### Required pressure for a given volume per atom of TaPb2BiO6 (Pmm2)

The question is at which pressure the volume per atom of TaPb2BiO6 (Pmm2) reaches 15.504 Å³, within 0.070 Å³. I answer it with rev-vdW-DF2 calculations in VASP 6.6.1. For this check, calculations are possible at 0, 1.5, 3 and 6 GPa only, and I cannot add intermediate settings.

My first setting was 0 GPa, which gives 16.960 Å³. The value so far is too high. Since pressure lowers the volume per atom, I moved to 1.5 GPa, which gave 16.519 Å³. A straight line through the last two runs reaches the target at about 5.0 GPa. The nearest available setting is 6 GPa, which gives 15.468 Å³. That meets the target within tolerance. I ended the search after three runs.